Which of these 10 crystals that contain cobalt has an elastic constant C11 of 254.13 GPa, give or take 8.00 GPa? We go through them one by one, computing the elastic constant C11 with MACE-MPA-0 in MACE.

From earlier calculations we already know the volume per atom of each candidate, which is listed here:

| candidate | structure | volume per atom (Å³) |
|---|---|---|
| Co6WMo | P-6m2 | 11.575 |
| ZnCoRuGe | F-43m | 12.974 |
| Co2Rh | CdI2 type | 12.372 |
| ZnAlCo | half-Heusler | 15.034 |
| GaCoRe2 | Heusler | 13.629 |
| CoNi3PtGe | P3m1 | 12.253 |
| CoNi3Ag4 | R3m | 14.567 |
| Mn3Ga2Co6Ge | P-3m1 | 11.815 |
| Co3Cu3Sn2 | R-3m | 13.456 |
| Mn3Co3AsP2 | P-62m | 11.951 |

For crystals that contain cobalt, earlier results show that the volume per atom and the elastic constant C11 mostly move in opposite directions, with a larger volume per atom going along with a lower elastic constant C11, and that guides the search.

The first calculation is for ZnAlCo, and the result is 146.89 GPa. We're below the target, so we pick GaCoRe2, whose volume per atom of 13.629 Å³ is smaller. That gives 250.66 GPa. So the search stops here, since this crystal is the one we were after, found after two runs.